### The strain normal to the plane of Ti3Al8Mo (Imm2) as a function of the biaxial strain in the (001) plane

We want to find the biaxial strain in the (001) plane at which the strain normal to the plane of Ti3Al8Mo (Imm2) reaches -1.27 %, within 0.20 %. To answer this, we run PBEsol calculations in VASP. We are restricted here to a fixed set of settings, namely -3, -1.5, +1.5 and +3 %.

The first run, at -1.5 %, gives 1.14 %. We know that a crystal that is stretched in a plane usually gets thinner across it. With the current value too high, this points to +1.5 % as the next setting, and the run there gives -1.16 %. With this, the target of -1.27 % is met within the tolerance, and we stop.